Finding the share of N replaced by P that gives InN (wurtzite) the right lattice parameter a

At what share of N replaced by P does InN (wurtzite) arrive at a lattice parameter a of 3.5341 Å, give or take 0.0300 Å? The search below answers this with r2SCAN calculations in VASP. Because runs can only be performed at 0, 25, 50, 87.5 and 100 %, the question comes down to choosing among these settings.

At 87.5 %, the opening run comes out at 4.0887 Å.

That is too high, but a single run does not reveal which way to go, so a second run follows at 25 %. It gives 3.6975 Å.

Heading the right way but not yet far enough, the search pushes on to 0 %, where the result is 3.5511 Å.

The result of 3.5511 Å at 0 % lies within the tolerance, so the search stops here.